**Finding a crystal with a wanted Debye temperature among crystals of space group I4/mmm**

Among 14 crystals of space group I4/mmm, one with a Debye temperature of 357 K, within 10 K, is sought. Candidates are calculated one at a time with PBEsol in VASP 6.6.1. The table lists the volume per atom for each candidate, taken from earlier calculations.

| candidate | volume per atom (Å³) |
|---|---|
| AgAuSn | 19.7 |
| BaZn2Si2 | 19.7 |
| NbW4 | 16.0 |
| SnPb2SeS2 | 25.8 |
| CaNi2P2 | 13.8 |
| Ca4Sb2O | 24.9 |
| Li3BrCl2 | 17.5 |
| YAg2B2C | 13.3 |
| Sr4Sb2O | 29.8 |
| Cu2PtRh | 12.9 |
| Nb2Ru | 16.1 |
| Pb5Se3S2 | 27.4 |
| Hf2TiC3 | 11.5 |
| Mg2Ag | 19.1 |

The choice rests on earlier results for crystals of space group I4/mmm, in which a larger volume per atom mostly comes with a lower Debye temperature.

The search starts with NbW4, which gives 376 K. That lies above the target. Choosing a larger volume per atom leads to Li3BrCl2, at 17.5 Å³, which gives 358 K. It is therefore the crystal that was sought, and no further candidates need checking.